Here the goal is an in-plane stress of 8.969 GPa for RhRu11 (Amm2), to within 2.000 GPa, by adjusting the biaxial strain in the (010) plane. I did the calculations with r2SCAN+D3(BJ) in the unnamed plane-wave code. I can only run the calculations at -2.4, -1.2, +1.2 and +2.4 %, so the answer has to come from one of those settings.

At −2.4 % the first calculation gives −18.776 GPa. So far the value is too low. We know that more stretching needs more tensile stress, so the next setting I tried was −1.2 %. It gave −9.118 GPa. From a linear estimate on the last two runs, the target should be at about +1.0 %. I went with +1.2 %, the nearest option, and it gives 8.262 GPa. That meets the target within the tolerance, after three runs.